This search covers 9 crystals of space group Amm2. We seek a maximum zone-centre phonon frequency without LO shift of 640 cm⁻¹ within 20 cm⁻¹. Each candidate is calculated in turn with PBEsol in the unnamed code.

The table lists the mean nearest-neighbour distance of each candidate, taken from earlier calculations.

```
candidate   mean nearest-neighbour distance (Å)
SrZrSi2                                    2.66
In4SbAs3                                   2.66
Zr2TiPb3O9                                 2.06
AgAu2Pt3                                   2.77
Ti3Ta3Si4                                  2.49
ZrHf3CN3                                   2.26
Ga4As3P                                    2.41
Cu2AuSn                                    2.67
Al2In2As3P                                 2.47
```

For crystals of space group Amm2, mean nearest-neighbour distance and maximum zone-centre phonon frequency without LO shift mostly move in opposite directions in earlier results. A larger mean nearest-neighbour distance therefore suggests a lower maximum zone-centre phonon frequency without LO shift.

The search begins with Zr2TiPb3O9, which gives 766 cm⁻¹. This is too high, so a crystal with a larger mean nearest-neighbour distance is next: ZrHf3CN3, with 2.26 Å. It gives 636 cm⁻¹. The result for ZrHf3CN3 is 636 cm⁻¹, within the tolerance. The search needed two runs.